## Band gap of crystals of space group P6_3mc that contain selenium and selection of a candidate

Among 13 crystals of space group P6_3mc that contain selenium, a crystal with a band gap of 1.00 eV ± 0.05 eV is sought. Candidates are calculated one after another using GPAW at the PBE level.

The formation energy of each candidate is known from earlier calculations and is listed below.

| candidate | formation energy (eV/atom) |
|---|---|
| ZnPbSeS | -0.54 |
| Cs6ZnSe4 | -1.06 |
| Cd4Te3Se | -0.49 |
| MgZnSe2 | -0.97 |
| Cd3Te2Se | -0.50 |
| MgCd2Se3 | -0.84 |
| Zn3Te2Se | -0.52 |
| MgCdSe2 | -0.94 |
| ZnSe | -0.71 |
| ZnHgSe2 | -0.44 |
| K6ZnSe4 | -1.09 |
| Cs3K3ZnSe4 | -1.06 |
| Zn2SeS | -0.75 |

Among crystals of space group P6_3mc that contain selenium, a higher formation energy has mostly been found together with a smaller band gap in earlier results, and the search is guided accordingly.

The search begins with MgCdSe2, giving 1.26 eV. As the last result is too high, MgCd2Se3, with a higher formation energy (-0.84 eV/atom), was calculated next and gave 1.00 eV. The target of 1.00 eV is thereby met within the tolerance, and this crystal is identified as the one sought.